The biaxial strain in the (100) plane at which the mean nearest-neighbour distance of Al2SiO5 (Pnma) attains 1.6966 Å, within 0.0006 Å, was located by means of MACE-MPA-0 calculations in MACE 0.3.16. Runs are available at -0.8, 0, +0.8 and +1.6 % and at no other settings.

At 0 %, the initial run gave a value of 1.6928 Å. The value obtained so far was too low. Since stretching a crystal usually moves its atoms apart, the next run used +1.6 %, which gave 1.7008 Å. From a linear estimate through the last two runs, the target should be reached at roughly +0.76 %. At +0.8 %, the closest accessible setting, the value was 1.6968 Å. The result is within the tolerance, and no further runs were needed. In total the search took three runs.